The aim is to find, among 14 crystals that contain zinc, one with a density of 4.151 g/cm³, within 0.200 g/cm³. Candidates are calculated one at a time with PBE in VASP. The mean atomic mass of each candidate is already known and is listed below.

| candidate | structure | mean atomic mass (u) |
|---|---|---|
| ZrZnB2O6 | R-3 | 27 |
| YZn4Au | P6/mmm | 91 |
| Nb6ZnSn | Pm-3 | 93 |
| MgZn2 | C2/m | 52 |
| ZnCdSe2 | Pmn2_1 | 84 |
| Zn3PbTe2Se2 | R3m | 102 |
| Zn4TeS3 | P-43m | 61 |
| Zn2CdS3 | I-4m2 | 57 |
| Zn2BeCdTe2Se2 | Cmm2 | 83 |
| MgZnSi2O6 | Cm | 24 |
| NbZn2 | cubic Laves | 75 |
| Zn2Cd3Hg3Se8 | Cmm2 | 106 |
| Zn4CdTe4Se | P4mm | 96 |
| Li2ZnO2 | P2_1/c | 22 |

Guiding the choice here is a trend from earlier results for crystals that contain zinc, in which a higher mean atomic mass mostly comes with a higher density. The search begins with YZn4Au, which gives 8.509 g/cm³. Since the result is too high, Li2ZnO2 is chosen for its lower mean atomic mass (22 u). It gives 3.442 g/cm³. From a linear estimate through the last two results, the target lies near a mean atomic mass of 32 u. The closest remaining candidate is ZrZnB2O6, at 27 u, giving 4.438 g/cm³. Too high. Next comes MgZnSi2O6, whose mean atomic mass is lower at 24 u, and it gives 4.086 g/cm³. The search is complete, since this crystal's result is within the tolerance.